We calculate the longitudinal speed of sound of 14 crystals of space group Im-3m one by one with MACE-MPA-0 in MACE until one reaches 2.6 km/s within 0.2 km/s.

The following table shows the volume per atom of each candidate, taken from earlier calculations.

| candidate | volume per atom (Å³) |
|---|---|
| Cs4SnPb3Br12 | 42.9 |
| Ca3Au8 | 23.3 |
| V7Ru | 13.5 |
| Nb3W5 | 16.8 |
| Li4MgHg3 | 18.3 |
| TaW7 | 16.3 |
| Mn3FeRu12 | 13.5 |
| V7Rh | 13.5 |
| MoTe3O12 | 13.9 |
| Ca3Cd8 | 26.3 |
| ZnNi12Ge3 | 11.4 |
| Mn3Fe5 | 11.2 |
| Ba3SrHf4O12 | 14.7 |
| Re3MoO12 | 13.8 |

Earlier results for crystals of space group Im-3m show that those with a larger volume per atom mostly have a lower longitudinal speed of sound. This guides the choice of candidates. The search starts at Mn3FeRu12, whose longitudinal speed of sound is 6.4 km/s. The value exceeds the target, so we move to Ca3Cd8, whose volume per atom of 26.3 Å³ is larger. It gives 3.2 km/s. To bring the result down, we take a crystal with a larger volume per atom, namely Cs4SnPb3Br12 at 42.9 Å³. Its result is 2.7 km/s. We reach the target with Cs4SnPb3Br12, at 2.7 km/s, after three runs.